Which of 13 point defects in crystals that contain nitrogen reaches a substitution energy of 2.367 eV? A deviation of up to 0.300 eV is accepted. The candidates are calculated one after the other, using PBE in the unnamed plane-wave code.

The change in volume per atom of each candidate is known from earlier calculations. The values are listed below.

```
candidate,crystal structure,defect,change in volume (%)
Sc3HfN4,Pm-3m,"C-doped, cell of 32 atoms",0.69
HfN,rock salt,"Sc-doped, cell of 54 atoms",-0.10
TaWN2,Pmm2,"As-doped, cell of 24 atoms",5.30
YAlInN3,P3m1,"Ti-doped, cell of 54 atoms",0.30
Sc3InN4,Pmm2,"Hg-doped, +2% biaxial strain in the (001) plane, cell of 32 atoms",0.89
GaIn5N6,Pmm2,"O-doped, cell of 24 atoms",0.84
GaInN2,R3m,"Pb-doped, cell of 28 atoms",3.67
Al2Ga3InN6,P-4m2,"Hg-doped, cell of 48 atoms",0.33
Al2PN,C222,"Se-doped, +0.8% biaxial strain in the (110) plane, cell of 32 atoms",0.33
Mg2SiSnN4,I-4,"S-doped, cell of 40 atoms",3.85
ZrHfCN,R3m,"Ti-doped, cell of 28 atoms",-1.15
Hf3Ti2N5,C2/m,"C-doped, cell of 30 atoms",0.47
BN,zinc blende,"Zn-doped, cell of 54 atoms",3.10
```

Earlier results cover point defects in crystals that contain nitrogen. Within this group, the substitution energy is mostly higher when the change in volume per atom is larger. This trend guides the next choice.

First, C-doped Hf3Ti2N5 is tried. Its substitution energy is 1.108 eV. The last result is too low. A crystal with a larger change in volume per atom is next. This is Hg-doped Sc3InN4, with a change in volume per atom of 0.89 %. It gives 6.995 eV. A straight line through the last two results puts the target at a change in volume per atom of about 0.56 %. Among those left, C-doped Sc3HfN4 comes nearest, at 0.69 %. It gives 2.207 eV. This is the crystal looked for. The search concludes.